**Screening crystals that contain boron for a chosen refractive index**

Among 12 crystals that contain boron, one with a refractive index of 2.26, within 0.06, is sought. Candidates are calculated one at a time with r2SCAN in the unnamed code. The band gap of each candidate, known from earlier calculations, is listed below.

| candidate | structure | band gap (eV) |
|---|---|---|
| BPO4 | I-4 | 8.3 |
| GaAg2BSe3S | P1 | 1.6 |
| RbBF4 | Cmcm | 8.4 |
| Al3BN4 | Cmc2_1 | 4.4 |
| BP | zinc blende | 1.4 |
| TaBO4 | I4_1/amd | 4.0 |
| AlBO3 | R-3c | 6.9 |
| AlIn2B3N6 | P31m | 2.4 |
| AgBF4 | Cmcm | 3.7 |
| LiBS2 | I-42d | 2.8 |
| BSb | zinc blende | 0.9 |
| LiGeBO4 | I-4 | 5.5 |

In crystals that contain boron, as earlier results show, the refractive index mostly falls as the band gap rises, being lower where the band gap is larger, and the choice follows this.

The calculation for AgBF4, taken first, yields 1.45.

This result is too low, so a crystal with a smaller band gap is taken next: BSb, with a band gap of 0.9 eV. It gives 3.29.

A straight line through the last two results puts the target at a band gap of about 2.5 eV. Of the crystals left, AlIn2B3N6 comes nearest, at 2.4 eV, and gives 2.43.

A linear estimate from the last two results places the target near a band gap of 2.7 eV. The closest remaining candidate is LiBS2 (2.8 eV), which gives 2.26.

This crystal matches the target, and the search ends here.